# Controlling the volume per atom of Ti (hcp) through the biaxial strain in the (0001) plane

The aim was to find the biaxial strain in the (0001) plane at which the volume per atom of Ti (hcp) reached 16.52 Å³ within 0.02 Å³. This was determined from PBEsol calculations in GPAW. The grid of settings comprised -1, -0.5, 0, +0.5 and +1 % only.

A first calculation was made at 0 % and gave 16.67 Å³. The value obtained so far was too high. Since stretching a crystal usually gives it more volume, the next run used −1 %, which gave 16.48 Å³. The runs at −1 % and 0 % lay on either side of the target. The next calculation, at −0.5 %, gave 16.57 Å³. Although the target of 16.52 Å³ fell between the results of the adjacent settings −1 % and −0.5 %, neither was within the tolerance. The nearest result was 16.48 Å³, obtained with −1 %. Interpolating linearly gave an estimate of about −0.78 % for the target.